We have 13 films with (100) faces and want the one whose electron affinity is 2.65 eV, give or take 0.09 eV. Each candidate is calculated separately with PBEsol in CP2K. Before these calculations, the structures had been relaxed with a different method, PBE. Here are the band gaps of the candidates, taken from calculations done before:

```
candidate         crystal structure                   film  band gap (eV)
ZrO2(100)                  P4_2/nmc                  3.6 Å           3.61
Si4GeSn(100)                   Imm2        6.0 Å, H-capped           1.05
TiBrCl(100)                  P4/nmm                  6.9 Å           0.51
Mg2HF3(100)                       –  9 Å, H at the surface           4.23
Mg5ZnO6(100)                   C2/m                  6.4 Å           2.89
InBiO3(100)                    Pnma                  9.1 Å           1.65
Sr2TiSnO6(100)                 I4/m                 11.3 Å           2.59
YNbO4(100)                     P2_1                 10.4 Å           2.87
LaCuSeO(100)                 P4/nmm                  4.1 Å           1.16
GaAlN2(100)                  Pca2_1                 11.0 Å           2.06
Al3Ga2As3P2(100)               Imm2                  6.0 Å           0.30
PbSbClO2(100)                  Cmcm                  5.7 Å           1.96
NaBiSeS(100)                 Pmn2_1                  8.4 Å           0.56
```

What helps in picking candidates is that, for films with (100) faces, earlier results mostly pair a larger band gap with a smaller electron affinity.

For GaAlN2(100), the first one tried, the electron affinity is 3.72 eV. Too high. A larger band gap should help, so ZrO2(100) is next, with a band gap of 3.61 eV, and it gives 2.67 eV. So this crystal is the one, found after two runs.